The target is a mean nearest-neighbour distance of 2.552 Å for Ta3Nb3Si4 (Amm2), with a tolerance of 0.001 Å. Runs with PBE in VASP are made at different values of the biaxial strain in the (001) plane until it is met. No settings other than -1.6, -0.8, 0, +0.8 and +1.6 % can be run.

Starting at 0 %, the calculation returns 2.548 Å. The value so far is too low. It is known that stretching a crystal usually moves its atoms apart. The next run therefore uses +1.6 %, which gives 2.557 Å. A linear estimate based on the two most recent runs gives about +0.71 %. The nearest setting available is +0.8 %, and the result there is 2.552 Å. This result is within the tolerance. No further run is needed.

All runs discussed so far are collected in the following table, in the order of their execution.

| strain (%) | mean nearest-neighbour distance (Å) |
|---|---|
| 0 | 2.548 |
| 1.6 | 2.557 |
| 0.8 | 2.552 |